The question was which of 8 crystals that contain hafnium reaches a Young's modulus of 129 GPa within 8 GPa, and we answered it by calculating one candidate at a time with PET-OMat-S in UPET 0.3.1.

Earlier calculations provide the formation energy for the candidates, as summarised in the table.

```
candidate	formation energy (eV/atom)
Hf3ZnGa3Co2 (P-6)	-0.4937
HfTa2CrW2 (C2/m)	0.1318
Hf5Se4 (I4/m)	-0.9462
Hf3Ru3BiP2 (P-6)	-0.6796
HfTiV2Mo8 (Pmm2)	0.1446
Hf3CoNi2P3 (Amm2)	-1.0125
ZrHf4N5 (I4/mmm)	-1.8084
HfC (rock salt)	-1.0062
```

Among crystals that contain hafnium, a higher formation energy has mostly gone with a lower Young's modulus in earlier results, and this guides which candidate to try.

For HfC, the first candidate, the Young's modulus is 407 GPa. Too high, so a higher formation energy was needed next. HfTiV2Mo8, with a formation energy of 0.1446 eV/atom, yields 129 GPa. The result falls within the tolerance, so this is the crystal the search was looking for.